### Finding the pressure that gives H2SeO3 (P1) the wanted band gap

Using GPAW 26.7.0 with PBE0@PBE, I searched for the pressure at which the band gap of H2SeO3 (P1) comes to 6.504 eV, within 0.020 eV. All structures come from an earlier relaxation with r2SCAN+D3(BJ). For this check, the available settings are 0, 2, 4 and 6 GPa, so the answer has to come from one of those.

At 0 GPa the result is 6.795 eV. The value from the first run is too high, and that run used the end setting of the range. So the only settings worth trying are on the opposite side. With 2 GPa the result is 6.630 eV. The last two runs, joined by a straight line, hit the target at roughly 3.5 GPa. 4 GPa is the nearest setting I can use, and it gives 6.501 eV. That meets the target of 6.504 eV within the tolerance. The search is finished.